A crystal with an effective electron mass of 1.03 mₑ within 0.02 mₑ is sought among 13 crystals of three elements. The calculations, performed one candidate at a time, employ mBJ in VASP. All calculations were performed on structures previously relaxed at the rev-vdW-DF2 level.

Previously calculated values of the minimum direct gap are available for all candidates and are reported in the table that follows.

```
candidate        minimum direct gap (eV)
ZnPbO2 (P4mm)                       2.98
GeSnS2 (Pma2)                       1.01
GeSn3O4 (C2/m)                      1.18
GeSnS2 (P4mm)                       0.81
B2PN (Pmm2)                         2.23
AlB4N5 (Cm)                         4.23
GePbO2 (Cm)                         1.90
CdSnO2 (P4mm)                       1.72
ZnSnO2 (P4/nmm)                     1.46
B3SbN2 (P31m)                       2.55
Ge2TeS (R3m)                        0.79
GeSnS4 (P-3m1)                      1.83
SrSnO2 (P4mm)                       1.64
```

Among crystals of three elements, previous calculations indicate that a larger minimum direct gap generally accompanies a larger effective electron mass, and the selection is made accordingly.

The initial candidate, GeSnS4, returns an effective electron mass of 0.51 mₑ.

With the result too low, AlB4N5 is selected for its larger minimum direct gap (4.23 eV). Its calculated value is 1.04 mₑ.

This identifies the crystal sought, and no further candidates need to be examined.